**Biaxial strain in the (0001) plane required for a given mean nearest-neighbour distance of CdS (wurtzite)**

Calculations with PBEsol in Quantum ESPRESSO 7.5 determine which biaxial strain in the (0001) plane brings the mean nearest-neighbour distance of CdS (wurtzite) to 2.543 Å, within 0.001 Å. For this search, runs are limited to 0, +1.5, +3 and +4.5 %.

The search starts at 0 %, which gives 2.521 Å. With the result too low, the search turns to the side indicated by physics: stretching a crystal usually moves its atoms apart. Accordingly, +3 % is run next and returns 2.543 Å. With this result inside the tolerance of the target, the search is complete.